**Lattice parameter a of ZrPbSeO2 (P4/mmm) as a function of pressure**

The aim is to find the pressure at which ZrPbSeO2 (P4/mmm) has a lattice parameter a of 4.115 Å, within 0.004 Å. The lattice parameter a is calculated with PW91 in VASP 6.6.1. Calculations are available only at 0, 2.5, 5, 7.5 and 10 GPa.

The search begins at 0 GPa, with a result of 4.179 Å. The value so far is too high. Since pressure usually shortens the lattice parameters, the next setting is 5 GPa, which gives 4.137 Å. A straight line through the two latest runs meets the target at roughly 7.6 GPa. The next run is therefore at 7.5 GPa, the nearest available setting, giving 4.118 Å. The target value 4.115 Å is reached within the tolerance, which ends the search.